My aim was to find the biaxial strain in the (010) plane for which the density of states near the Fermi level of Mn6CuPt5 (Pmmm) comes to 0.581 states/eV per atom with an accuracy of 0.004 states/eV per atom. I did this with PBE in Quantum ESPRESSO 7.5. The settings available to me were -2.4, -1.6, -0.8 and 0 %, and no others.

I started at 0 % and got 0.558 states/eV per atom.

I began with the extreme setting, but the value it gave was too low. All remaining settings lay on one side of it. With -1.6 % I obtained 0.613 states/eV per atom.

A straight line through the last two runs reaches the target at about -0.67 %. The nearest setting I could use was -0.8 %, and it gave 0.583 states/eV per atom.

Because this result is within the tolerance of the target, I did not need any further runs.